Target: mean nearest-neighbour distance = 2.686 Å ± 0.030 Å. Candidates: 12 crystals of four elements. Method: PBEsol in VASP, one candidate per run.

The following table gives the known mean atomic mass of all candidates.

```
candidate           mean atomic mass (u)
BaLaPd4As4 (C2/m)                  100.2
NaLaSO (P4/nmm)                     52.5
LiCuAsCl (Pmmn)                     45.2
AlGa3In4N8 (P-4)                    50.5
NaZnHBr2 (Pmmm)                     49.8
AlGaInSb3 (I4mm)                    96.1
TiSiN2O (Cm)                        24.0
WMoSiB (P3m1)                       79.7
Al4GaB3P8 (Cm)                      28.6
Sr2TaGaO6 (P4/mcc)                  52.2
Ga3In4Sb4As3 (Cm)                   98.6
Li2ZrTeO6 (R3)                      32.9
```

The choice is guided by earlier results for crystals of four elements, in which a higher mean atomic mass was mostly accompanied by a larger mean nearest-neighbour distance.

Starting with Al4GaB3P8, the calculated mean nearest-neighbour distance is 2.116 Å. The result falls short of the target. The next candidate has a higher mean atomic mass: WMoSiB (79.7 u), giving 2.323 Å. The value is below the target, which calls for a higher mean atomic mass. Ga3In4Sb4As3, at 98.6 u, gives 2.596 Å. Too low. Next: BaLaPd4As4, with a higher mean atomic mass (100.2 u). Result: 2.669 Å. With this result the crystal matches the target of 2.686 Å within the tolerance, and the search stops.